Calculations with mBEEF in VASP 6.6.1 tell us at which pressure the Fermi velocity of VPt (Pmma) equals 3.435 ×10⁵ m/s within 0.008 ×10⁵ m/s. The available runs use 0, 2.5, 5 and 10 GPa, and nothing lies in between.

At 5 GPa, the first calculation yields 3.357 ×10⁵ m/s. We need a second point, because the value is too low and one run does not show the way. At 2.5 GPa we get 3.318 ×10⁵ m/s. A linear estimate from the last two runs puts the target near 10.0 GPa. We run the nearest available setting, 10 GPa, and obtain 3.433 ×10⁵ m/s. The search ends here, since the result matches 3.435 ×10⁵ m/s within the tolerance.